We search for the biaxial strain in the (111) plane that brings the volume per atom of Ta (bcc) to 18.216 Å³ within 0.010 Å³, using r2SCAN in GPAW 26.7.0. We can run calculations only at -0.5, 0, +0.5 and +1 %.

We start at 0 % and obtain 18.131 Å³. The current result is too low, and stretching a crystal usually gives it more volume. The search therefore tries +0.5 % next and obtains 18.215 Å³. This is close enough to 18.216 Å³ to meet the tolerance, so no further runs follow.